I looked for the pressure at which the lattice parameter a of CoNiRuSi6 (I4mm) hits 3.7780 Å (tolerance 0.0020 Å), using PBEsol in GPAW 26.7.0. Runs are only available at 0, 1.5, 3, 4.5 and 6 GPa.

I started at 0 GPa and got 3.7899 Å. Since pressure usually shortens the lattice parameters and the value so far is too high, 3 GPa is the next setting to try. It gives 3.7659 Å.

The last two runs, joined by a straight line, put the target near 1.5 GPa. The closest available, 1.5 GPa, gives 3.7775 Å. This is within the tolerance, and the search is done.